We calculate the mean nearest-neighbour distance of SiGe (zinc blende) with PET-OMAD-S in UPET at several values of the biaxial strain in the (110) plane until it equals 2.3783 Å within 0.0020 Å. Only the settings -1.2, 0, +1.2 and +2.4 % are available for runs.

At 0 %: 2.3970 Å. The value is too high. Since stretching a crystal usually moves its atoms apart, the next setting is -1.2 %, which gives 2.3772 Å. This matches 2.3783 Å within the tolerance. The search ends after two runs.